Which of 10 crystals that contain iodine has an elastic constant C13 of 95 GPa, within 1 GPa? The elastic constant C13 is calculated with MACE-MPA-0 in MACE, one candidate at a time.

The table lists the mean nearest-neighbour distance of every candidate, taken from earlier calculations.

\begin{tabular}{lrr}
\hline
candidate & structure & mean nearest-neighbour distance (Å) \\
\hline
CsRbI2 & R-3m & 3.773 \\
CsSnI2Cl & P4/mmm & 3.221 \\
CsPbI2Cl & P4/mmm & 3.288 \\
Cs2LiGaI6 & P4/mmm & 3.101 \\
Cd2AsI & R-3m & 2.928 \\
Zr2Fe2AsI & R3m & 2.516 \\
MgScSe2I & I-4m2 & 2.693 \\
CsKI2 & P-3m1 & 3.704 \\
CsRbICl & P4mm & 3.430 \\
K3ICl2 & P-6m2 & 3.289 \\
\hline
\end{tabular}

For crystals that contain iodine, earlier results link a larger mean nearest-neighbour distance to a lower elastic constant C13 in most cases. Candidates are chosen with this in mind.

First, MgScSe2I is calculated. Result: 33 GPa. The result falls short of the target. Next comes Zr2Fe2AsI, whose mean nearest-neighbour distance is smaller at 2.516 Å. Result: 95 GPa. With this result inside the tolerance, the crystal is identified and the search is complete after two runs.